This search looks for the biaxial strain in its plane that gives ZrPI (single layer) a mean nearest-neighbour distance of 2.7077 Å, to within 0.0010 Å. Each run is a PBEsol calculation in the unnamed plane-wave code. Calculations are available only at 0, +1, +2 and +3 %.

At 0 %, the first result is 2.6854 Å. The result so far was too low. Since stretching a crystal usually moves its atoms apart, the next run used +2 %. It gave 2.7002 Å. A linear estimate from the last two runs puts the target near +3.0 %. The closest setting is +3 %, which gives 2.7079 Å. This is within the tolerance, and the search ended.